# Setting the volume per atom of Si7Sn (P3m1) by varying the biaxial strain in the (0001) plane

To find out at which biaxial strain in the (0001) plane the volume per atom of Si7Sn (P3m1) equals 22.897 Å³ to within 0.060 Å³, a series of GFN1-xTB calculations was run in tblite 0.8.0. Only the settings -1, 0, +1 and +2 % were available for the runs.

The search begins at 0 %, where the result is 23.035 Å³. Physics gives a clear hint here: stretching a crystal usually gives it more volume. With the value too high, the next setting to try was -1 %, and it produced 22.718 Å³. Neither -1 % nor 0 % meets the tolerance, although the target of 22.897 Å³ lies between their results and the two settings are neighbours. The closest result is 23.035 Å³, from 0 %. Drawing a straight line between both results gives about -0.4 % for the target.